# A search of crystals that contain zirconium for a given density of states near the Fermi level

Which of the 14 crystals that contain zirconium has a density of states near the Fermi level of 0.08 states/eV per atom? A result within 0.02 states/eV per atom is accepted, and the density of states near the Fermi level is obtained for each candidate separately from HISS calculations in the unnamed code.

The volume per atom of each candidate is known from earlier calculations and is listed in the table below.

```
candidate,structure,volume per atom (Å³)
Zr3In,I4/mmm,22.6
Zr5Se4,I4/m,21.9
ZrTa2SiC4,P3m1,13.5
Zr3Sn,I4/mmm,22.5
ZrPt8,I4/mmm,15.4
ZrAlNi2,Heusler,13.9
ZrTiSi,P-62m,17.3
ZrTi2C3,Immm,10.9
MgZr3,I4/mmm,22.7
ZrHf2N,Cmmm,17.7
Zr3Ag,I4/mmm,21.6
ZrN,rock salt,11.8
Zr5C2N3,P-6m2,12.6
ZrTaSi,Fmmm,17.2
```

Earlier results for crystals that contain zirconium show a tendency for a larger volume per atom to go with a higher density of states near the Fermi level, and this tendency guides the search. For Zr3Sn, taken first, the density of states near the Fermi level comes out as 0.62 states/eV per atom. A value above the target calls for a crystal with a smaller volume per atom. The choice falls on ZrN (11.8 Å³), which yields 0.27 states/eV per atom. This is too high, so a crystal with a smaller volume per atom is taken next: ZrTi2C3, whose volume per atom is 10.9 Å³. It gives 0.09 states/eV per atom. Since the target of 0.08 states/eV per atom is met within the tolerance, this crystal is taken as the answer.